This search looks for the biaxial strain in the (0001) plane that gives VN (NiAs type) a minimum optical phonon frequency of 250 cm⁻¹, allowing 1 cm⁻¹. All runs are done in UPET 0.3.1 with PET-OMat-S. The available settings are restricted to -3, -2, -1 and 0 %.

Run 1 is made at 0 %. Result: 233 cm⁻¹. Because the starting setting lies at the edge of the range and its result is too low, the remaining settings all lie on one side. Of these, −2 % is run next and yields 244 cm⁻¹.

By a linear estimate through the last two points, the target lies at about −3.1 %. The next run uses −3 % and yields 249 cm⁻¹. The result matches 250 cm⁻¹ within the tolerance. The search ends here.

All runs are collected in the following table in chronological order.

| strain (%) | min. optical phonon at Γ (cm⁻¹) |
|---|---|
| 0 | 233 |
| −2 | 244 |
| −3 | 249 |